Adjusting the pressure to reach a set lattice parameter c in Y8Te3SO8 (P4/mmm)

The pressure at which the lattice parameter c of Y8Te3SO8 (P4/mmm) attains 23.5191 Å, within 0.0400 Å, was located by means of PET-OMAD-S+D3(BJ) calculations in UPET. Runs are available at 0, 2, 4 and 8 GPa and at no other settings.

At 0 GPa, the initial run gave a value of 23.7392 Å. The next setting, 4 GPa, was selected on physical grounds: the value so far was too high, and pressure usually shortens the lattice parameters. This run gave 23.2877 Å.

From a linear estimate through the last two runs, the target should be reached at roughly 1.9 GPa. At 2 GPa, the closest accessible setting, the value was 23.5206 Å. The result is within the tolerance, and no further runs were needed. In total the search took three runs.